Task: find which of 8 crystals that contain silicon has a band gap of 2.59 eV, within 0.10 eV. The band gap is calculated for one candidate at a time with revTPSS in VASP. Structures used here come from an earlier relaxation with LDA.

Candidates and their known mean atomic masses:

```
candidate  structure  mean atomic mass (u)
Zr3Si3N8          R3                    34
SiGeO4          Cmmm                    27
Lu2Si3O9    P6_3/mcm                    41
SiC2N4            Pm                    15
CoNiSiGe      Pmn2_1                    55
Mg3SiTe         Pmmm                    46
Zn3SiTe         Pmmm                    70
Hg3SiTe         Pmmm                   151
```

Among crystals that contain silicon, a higher mean atomic mass has mostly gone with a smaller band gap in earlier results, and the search uses this to choose the next candidate.

The search begins with SiGeO4, for which the result is 3.58 eV. Above target. The next candidate, Mg3SiTe, has a higher mean atomic mass of 46 u and returns 0.00 eV. A straight line through the two latest points meets the target near a mean atomic mass of 32 u, so Zr3Si3N8 (34 u) is chosen. Result: 2.56 eV. The value agrees with 2.59 eV within tolerance, which identifies this crystal as the one being searched for.